### Selecting from crystals of space group I-4m2 that contain phosphorus by band gap

This section searches 9 crystals of space group I-4m2 that contain phosphorus for one with a band gap of 0.24 eV, within 0.05 eV, calculating one candidate at a time with LDA in SIESTA. The table below lists the mean nearest-neighbour distance of each candidate, taken from earlier calculations.

| candidate | mean nearest-neighbour distance (Å) |
|---|---|
| In3AsP2 | 2.556 |
| Ga3AsP2 | 2.371 |
| AlGa2As2P | 2.403 |
| Ga3BiP2 | 2.435 |
| Ga3SbP2 | 2.415 |
| Al3As2P | 2.407 |
| BaNiAgP2 | 2.581 |
| Al3AsP2 | 2.381 |
| AlIn2SbP2 | 2.516 |

Since earlier results for crystals of space group I-4m2 that contain phosphorus show a smaller band gap mostly where the mean nearest-neighbour distance is larger, the candidates are chosen with this in mind. Starting with Al3As2P, the calculation gives 1.35 eV. With the value above the target, In3AsP2 is tried next for its larger mean nearest-neighbour distance of 2.556 Å. The result is 0.27 eV. With this crystal found, the search is complete after two runs.